### Tuning the volume per atom of BiBr3 (P6_322) by biaxial strain in the (0001) plane

Which biaxial strain in the (0001) plane gives BiBr3 (P6_322) a volume per atom of 33.76 Å³? The tolerance is 0.09 Å³. Runs with rev-vdW-DF2 in Quantum ESPRESSO 7.5 settle this. Each run must use one of the settings -4.5, -3, -1.5 and 0 %.

A first calculation at 0 % yields 33.97 Å³. It is known that stretching a crystal usually gives it more volume. The value reached so far is too high. The next run therefore uses -1.5 %. Its result is 33.52 Å³. Between -1.5 % and 0 % there is no further setting. Their results enclose the target of 33.76 Å³. Each misses the tolerance. The best available result is 33.97 Å³, from 0 %. Interpolating linearly gives about -0.7 % for the target.